# Screening crystals that contain gallium for one particular maximum zone-centre phonon frequency without LO shift

Among 12 crystals that contain gallium, we look for a maximum zone-centre phonon frequency without LO shift of 487 cm⁻¹, within 20 cm⁻¹. Calculations with PBEsol in VASP handle one candidate at a time. Before any calculation, the mean atomic mass of every candidate is at hand:

| candidate | structure | mean atomic mass (u) |
|---|---|---|
| GaInSbN | P3m1 | 80 |
| Ga2Au | antifluorite | 112 |
| Ga2Sb2AsP3 | Pm | 69 |
| Ga2SbN | P3m1 | 69 |
| LaGa2 | I4_1/amd | 93 |
| AgGaS2 | R3m | 60 |
| Sc5GaN6 | P-6m2 | 32 |
| Ga5SbAs2P2 | Cm | 68 |
| LiGaAu | half-Heusler | 91 |
| Ga2Te5 | I4/m | 111 |
| GaIn2Sb2P | Imm2 | 96 |
| GaAl3N4 | P-4m2 | 26 |

Earlier results for crystals that contain gallium show a pattern. Those with a higher mean atomic mass mostly have a lower maximum zone-centre phonon frequency without LO shift. That helps steer the search. First up is GaAl3N4, with a result of 811 cm⁻¹. The result is too high. The next pick is Ga2SbN, with a higher mean atomic mass of 69 u. It returns 495 cm⁻¹. That makes this crystal the answer. It took two runs to find it.